Calculations with r2SCAN in the unnamed code are run on 10 crystals that contain magnesium, one after the other, until one has a minimum direct gap of 2.1 eV within 0.2 eV.

The table below lists the volume per atom of each candidate from earlier calculations.

| candidate | structure | volume per atom (Å³) |
|---|---|---|
| Mg2OsH6 | Fm-3m | 8.15 |
| Mg2Si | Fm-3m | 21.23 |
| BaMg2FeH8 | P-3m1 | 10.26 |
| MgS | rock salt | 17.61 |
| Mg2Ge | antifluorite | 21.51 |
| NaMgF3 | cubic perovskite | 11.75 |
| Mg2Sn | Fm-3m | 25.76 |
| MgSe | rock salt | 20.48 |
| MgO | rock salt | 9.29 |
| Mg3Sb2 | P-3m1 | 26.18 |

Earlier results for crystals that contain magnesium show that those with a larger volume per atom mostly have a smaller minimum direct gap. This guides the choice.

Mg3Sb2 is calculated first. The minimum direct gap is 1.8 eV. To bring the value up, a crystal with a smaller volume per atom is chosen. This is Mg2Sn (25.76 Å³), which gives 2.0 eV. This is the crystal sought. The search ends after two runs.